## The density of GaSb (zinc blende) as a function of pressure, and where it hits the target

The aim is to find the pressure at which GaSb (zinc blende) has a density of 5.784 g/cm³, to within 0.010 g/cm³. The runs use PBEsol in Quantum ESPRESSO 7.5. The settings available for the runs are 0, 0.5, 1 and 2 GPa, and no others.

First setting: 0 GPa. Result: 5.581 g/cm³.

The value so far is too low. Since pressure raises the density, we move to 1 GPa, which gives 5.685 g/cm³.

From the last two runs, a linear estimate points to 1.95 GPa. Rounding to the nearest available setting, we run at 2 GPa and obtain 5.780 g/cm³.

This meets the target of 5.784 g/cm³ within the tolerance. The search is complete.